Calculations with BEEF-vdW in VASP search 11 crystals that contain copper for a mean nearest-neighbour distance of 2.4930 Å, within 0.0100 Å. One candidate is calculated at a time.

The table lists the candidates with their known mean atomic mass.

```json
[
  {"candidate": "ScCuS2", "structure": "I-42d", "mean atomic mass (u)": 43.16},
  {"candidate": "CuPtMo2", "structure": "Pmm2", "mean atomic mass (u)": 112.63},
  {"candidate": "AlCu2", "structure": "Cmcm", "mean atomic mass (u)": 51.36},
  {"candidate": "VCu2", "structure": "Immm", "mean atomic mass (u)": 59.34},
  {"candidate": "TiCu3", "structure": "Cu3Au type", "mean atomic mass (u)": 59.63},
  {"candidate": "Cu2Mo", "structure": "P6/mmm", "mean atomic mass (u)": 74.35},
  {"candidate": "MgCuAgSiSe4", "structure": "I-4", "mean atomic mass (u)": 67.46},
  {"candidate": "Cu4SiGeTe6", "structure": "Cm", "mean atomic mass (u)": 93.37},
  {"candidate": "Cu2SiTe3", "structure": "Imm2", "mean atomic mass (u)": 89.66},
  {"candidate": "CuPtMo6", "structure": "Pm-3", "mean atomic mass (u)": 104.29},
  {"candidate": "Y2CuAgO4", "structure": "P-6m2", "mean atomic mass (u)": 51.65}
]
```

The search was guided by earlier results for crystals that contain copper. In these, the mean nearest-neighbour distance is mostly larger where the mean atomic mass is higher.

The first calculation, for CuPtMo2, gives 2.6920 Å. This lies above the target. A lower mean atomic mass is needed. Cu4SiGeTe6 has 93.37 u and gives 2.5925 Å. A straight line through the two latest results points to a mean atomic mass near 74.11 u. Cu2Mo has a mean atomic mass of 74.35 u, the closest among those left. The result is 2.4898 Å. This is the crystal that was looked for. No further crystals were checked.